# The band gap across crystals that contain gallium and how to locate a target value

The task is to find, among 11 crystals that contain gallium, one whose band gap is 2.008 eV to within 0.100 eV. Each candidate is calculated in turn with HSE06@PBE in GPAW. Before these calculations, the structures had been relaxed with PBEsol, which is not the method used for the values here. Here are the candidates together with their known mean atomic mass.

| candidate | mean atomic mass (u) |
|---|---|
| Ga3As2P (Cc) | 65.0 |
| Ga2AsP (Cmm2) | 61.3 |
| Ga2AsP (I-42d) | 61.3 |
| InGaZnO4 (Imma) | 44.8 |
| Ga3InP4 (Pmm2) | 56.0 |
| AlGa4P5 (I-4) | 46.1 |
| Ga5InAs2P4 (Cm) | 61.4 |
| AlGa2P3 (Cc) | 43.2 |
| GaPN2O (Cm) | 28.9 |
| Al2GaIn3Sb6 (Cm) | 99.9 |
| GaAl3N4 (P-4m2) | 25.8 |

Among crystals that contain gallium, a higher mean atomic mass has mostly gone with a smaller band gap in earlier results. This tells us where to look first.

We start with Ga5InAs2P4. Its band gap is 1.591 eV. To bring the result up, we pick a crystal with a lower mean atomic mass, namely Ga3InP4 at 56.0 u. The calculation gives 2.129 eV. Too high. We therefore choose Ga2AsP (Cmm2), with a higher mean atomic mass of 61.3 u, and obtain 1.945 eV. That is within the tolerance, so this crystal is the one we wanted.